Candidates are drawn from 12 crystals that contain aluminium, and for each in turn the effective electron mass is calculated with PBE+D3(BJ) in VASP 6.6.1. The aim is a value of 0.26 mₑ, within 0.02 mₑ.

The following table gives, for each candidate, the minimum direct gap as found in earlier calculations.

\begin{tabular}{lr}
\hline
candidate & minimum direct gap (eV) \\
\hline
AlGa2InS4 (P3m1) & 1.56 \\
AlB7P8 (Imm2) & 0.76 \\
Al2SbAs (P-4m2) & 0.71 \\
AlAuCl4 (C2/m) & 1.83 \\
LiAlBr2Cl2 (Cm) & 3.30 \\
AlB7P8 (Fmm2) & 0.72 \\
Al4TeSe2S (P3) & 1.20 \\
Al2Tl2Se3S (P3m1) & 0.63 \\
AlB5Sb3N3 (C2) & 0.84 \\
AlGa4In3Se8 (P3m1) & 0.62 \\
Al2Se3 (P-3m1) & 1.13 \\
AlB5N6 (R32) & 3.76 \\
\hline
\end{tabular}

Among crystals that contain aluminium, a larger minimum direct gap has mostly gone with a larger effective electron mass in earlier results, and the choice is guided by this.

1. Starting with AlB5Sb3N3, one obtains 0.56 mₑ.
2. With the result above the target, AlGa4In3Se8 follows, having a minimum direct gap of 0.62 eV, which is smaller. Its result is 0.10 mₑ.
3. A straight line through the last two results puts the target at a minimum direct gap of about 0.70 eV. Of the candidates left, Al2SbAs comes nearest (0.71 eV), and it gives 0.14 mₑ.
4. With the result below the target, AlB7P8 (Imm2) follows, having a minimum direct gap of 0.76 eV, which is larger. Its result is 0.36 mₑ.
5. The value lies above the target, so AlB7P8 (Fmm2), whose minimum direct gap of 0.72 eV is smaller, is calculated next, giving 0.27 mₑ.

The result falls within the tolerance of the target, so this is the crystal being sought.